Our goal here: a Fermi velocity of 13.58 ×10⁵ m/s for TeSe (P4/mmm), within 0.02 ×10⁵ m/s, by choosing the right strain along [110] under uniaxial stress. All runs are done with PBEsol+SOC in VASP. You can pick from -2.25, -1.5, -0.75 and 0 %, and no other settings are possible for the runs.

Starting at 0 %, we obtain 13.76 ×10⁵ m/s.
The first run, at the outermost setting, gave a value that is too high. With that, the search can only move in one direction. Next comes −1.5 %, with a result of 13.58 ×10⁵ m/s.
That is close enough to 13.58 ×10⁵ m/s, and the search ends after two runs.